**Search over share of Nb replaced by Ta for a target band gap in NaLiNb2O6 (R3)**

The task was to find the share of Nb replaced by Ta at which the band gap of NaLiNb2O6 (R3) reached 3.262 eV, within 0.020 eV. This was determined with LDA calculations in the unnamed code. The calculations could be set up at 0, 25, 50, 75 and 100 % and at no other settings.

Run one was done at 100 % and gave 3.458 eV. Since the first run was already at the limit of the range and gave too high a value, the remaining settings all lay in one direction. 50 % was selected next. Result: 3.219 eV. The runs at 50 % and 100 % fell on either side of the target. The intermediate setting 75 % gave 3.300 eV. The search ended without a match. 50 % and 75 % were adjacent settings whose results bracketed 3.262 eV, yet both fell outside the tolerance. 75 % came closest at 3.300 eV, and a straight line between the two results reached the target at roughly 63 %.